I look among 11 crystals that contain scandium for one with a band gap of 3.24 eV, within 0.10 eV. Each candidate is calculated separately with PBE in Quantum ESPRESSO 7.5.

For each candidate, the formation energy is known from earlier work, and I collect the values in the following table.

```
candidate,structure,formation energy (eV/atom)
ScTaO4,Pbcn,-3.115
ScAlBr5Cl,P1,-1.457
Sc2Cd2P2C,P-6m2,-0.311
Cs2KScH6,Fm-3m,-0.304
YSc2AlIn2N6,Cm,-0.960
ScAlInN3,C2/m,-0.819
ScAl2GaN4,P4mm,-0.998
La2LuScO6,P4/mmm,-3.252
ScAl2InO6,P2_1/c,-2.578
ScInN2,Cm,-0.790
La4Lu2ScAlO12,Cm,-3.347
```

Among crystals that contain scandium, earlier results show that a higher formation energy mostly comes with a smaller band gap. So I use the formation energy to decide which candidate to try.

My first calculation is for YSc2AlIn2N6, which gives 1.67 eV.

Too low. The next candidate should have a lower formation energy, so I pick ScTaO4 (-3.115 eV/atom), which gives 3.19 eV.

That fits 3.24 eV within the tolerance, and the search ends after two runs.